Adjusting share of Li replaced by Na to reach a given density in LiCuCl2 (P3m1)

The share of Li replaced by Na that brings the density of LiCuCl2 (P3m1) to 2.76 g/cm³ ± 0.01 g/cm³ is sought, using PBE in the unnamed code. Runs are possible only at 0, 33.3, 66.7 and 100 %.

A first calculation at 100 % yields 2.69 g/cm³.

The opening run at the end of the available range fell short of the target. With one side excluded, 66.7 % is tried next. It gives 2.76 g/cm³. This meets the target: 66.7 % gives 2.76 g/cm³, after two runs.